For Sb4Te3S3 (Cm), the share of S replaced by Se was sought at which the density equalled 6.18 g/cm³ to within 0.03 g/cm³. The runs used PBEsol in CP2K 2026.2. Calculations could be carried out only at 0, 33.3, 66.7 and 100 %.

Starting at 33.3 %, the calculated value was 5.92 g/cm³. Being too low, the first result alone did not indicate which way to move. A second run at 66.7 % gave 6.17 g/cm³. This met the tolerance, and no further runs were needed. In total, two runs were made.